The question addressed here is at which share of Ge replaced by Sn the volume per atom of SiGe3 (P-4m2) reaches 26.33 Å³, within 0.60 Å³, and calculations with UPET at the PET-MAD-S 1.6 level are used to answer it. Because runs can be performed only at 0, 33.3, 66.7, 83.3 and 100 %, the discussion that follows is confined to these settings.

A calculation at 83.3 % provides the starting value of 29.64 Å³.

This value is too high, and since a single run cannot show which direction to take, a second run is made at 66.7 %, giving 28.17 Å³.

The last two results, joined by a straight line, point to a setting of about 46 %. The nearest one, 33.3 %, gives 24.97 Å³.

Although the neighbouring settings 33.3 % and 66.7 % bracket the target of 26.33 Å³, neither result lies within the tolerance, so no setting meets the requirement. Of the two, 33.3 % comes closest with 24.97 Å³, and linear interpolation places the target at about 47 %.